Finding the share of Sc replaced by Pb that gives ScS (rock salt) a chosen density

The goal here is to find the share of Sc replaced by Pb at which ScS (rock salt) has a density of 5.455 g/cm³, within 0.200 g/cm³. We answer this with PBEsol, using Quantum ESPRESSO. The set of allowed settings is limited to 0, 25, 50, 75 and 100 %.

We start at 75 %. This gives 6.942 g/cm³.

The value is above the target. With only one run, the direction is not yet known, so we try 100 % next, which gives 7.744 g/cm³.

Following a straight line through the last two points, the target should lie near 29 %. So the next run is at 25 %, the closest setting, and gives 5.062 g/cm³.

Between 25 % and 75 %, the value passes the target. So the next run is at 50 %, and it yields 6.093 g/cm³.

No available setting meets the tolerance. The neighbouring settings 25 % and 50 % give results on either side of 5.455 g/cm³, and of these 25 % comes closest with 5.062 g/cm³. Interpolating linearly between them, the target would be reached at about 35 %.